## Reaching a target in-plane stress in Te (Pm-3m) by adjusting the biaxial strain in the (110) plane

For Te (Pm-3m), the aim is an in-plane stress of -0.350 GPa, within 0.070 GPa. The biaxial strain in the (110) plane is varied, and each setting is calculated with MACE-MPA-0 in MACE. Calculations are available only at -1.5, -0.75, +0.75 and +1.5 %.

At -1.5 %, the first calculation gives -0.679 GPa. Because more stretching needs more tensile stress, the search can respond to a value that is too low in a definite way. It continues with -0.75 %. That run gives -0.337 GPa.

This lies within the tolerance of the target, and the search ends. By interpolating between the runs, a value of precisely -0.350 GPa is expected near -0.779 %.